**Search over pressure for a chosen mean nearest-neighbour distance of ZrTi2TaSi4 (Pmmm)**

The mean nearest-neighbour distance of ZrTi2TaSi4 (Pmmm) was to be brought to 2.5863 Å, within 0.0010 Å, by choosing the pressure. Each run used PBEsol in VASP. Runs were possible only at 0, 2, 4, 6 and 8 GPa.

A first calculation at 0 GPa returned 2.6118 Å. The value so far was too high. Since pressure usually brings the atoms closer together, the next run used 2 GPa, which gave 2.6046 Å. A straight line through the last two runs reached the target at about 7.1 GPa. The nearest available setting, 8 GPa, gave 2.5858 Å. As this lay within the tolerance, the search stopped here, having used three runs.